Among 14 crystals of space group P-3m1 we look for a crystal whose linear thermal expansion coefficient at 300 K is 21.5 ×10⁻⁶/K to within 0.6 ×10⁻⁶/K. Each candidate is calculated separately with PBEsol, using VASP 6.6.1. Values of shear modulus, known from earlier calculations, are as follows for each candidate.

\begin{tabular}{lr}
\hline
candidate & shear modulus (GPa) \\
\hline
CdPb2SeS2 & 25 \\
VMoC2 & 201 \\
Pb3Te2S & 28 \\
Y3Zn2Tl & 35 \\
La2SO2 & 53 \\
CdPb2Te3 & 19 \\
CaMg2N2 & 78 \\
Al3Pt2 & 82 \\
Al2Ni & 53 \\
K2PdC2 & 17 \\
Mg3As2 & 26 \\
Si3Ge & 59 \\
SrAl2Si2 & 39 \\
ZrTi2Os3 & 123 \\
\hline
\end{tabular}

For crystals of space group P-3m1, earlier results suggest that a higher shear modulus usually comes with a smaller linear thermal expansion coefficient at 300 K, so the choice follows that trend.

The calculation for Mg3As2, the first candidate, gives a linear thermal expansion coefficient at 300 K of 16.8 ×10⁻⁶/K. The result is below the target. The next candidate should have a lower shear modulus, and K2PdC2 (shear modulus 17 GPa) gives 21.1 ×10⁻⁶/K. The search ends here after two runs: this crystal meets the target.